# Volume per atom as a criterion for choosing among crystals that contain boron

This entry searches 11 crystals that contain boron for a volume per atom of 19.0 Å³, allowing a deviation of 0.4 Å³. Each candidate is calculated separately with r2SCAN+rVV10 in VASP. The candidates, together with their known mean atomic mass, are as follows:

```
candidate    structure  mean atomic mass (u)
NbBS4            F-43m                  38.7
BAs          CsCl type                  42.9
BN         zinc blende                  12.4
YB6              Pm-3m                  22.0
LaB6             Pm-3m                  29.1
MgBH5           P4/mmm                   5.7
AuBF4           P4/mmm                  47.3
BBi          CsCl type                 109.9
MgB          CsCl type                  17.6
BP           NiAs type                  20.9
BN                Fmm2                  12.4
```

The choice follows a trend seen in earlier results for crystals that contain boron, in which a higher mean atomic mass mostly goes with a larger volume per atom. The first candidate is MgB, for which the volume per atom comes out as 11.9 Å³. The value lies below the target. The search therefore turns to AuBF4, whose mean atomic mass of 47.3 u is higher, and obtains 9.9 Å³. The outcome for AuBF4 departs from what the mean atomic mass would suggest, moving away from the target. With this in mind, the search is continued. Since the value is too low, BBi is calculated next, its mean atomic mass (109.9 u) being higher. The result is 19.0 Å³. For BBi the result, 19.0 Å³, is within the required tolerance. The search is complete after three runs.